The biaxial strain in the (0001) plane is sought at which Ge3N4 (P31c) has a minimum direct gap of 2.1 eV, within 0.1 eV, using calculations with LDA in SIESTA. Runs could be performed at 0, +1.5, +3 and +4.5 % and at no other settings.

A first calculation at +3 % gives 1.6 eV.
With the value too low and only one run so far, a second run at +4.5 % is needed. It yields 1.2 eV.
A linear estimate from the last two runs puts the target near +1.1 %. The closest setting available is +1.5 %, which gives 2.1 eV.
The result meets the target of 2.1 eV within the tolerance, so the search stops here.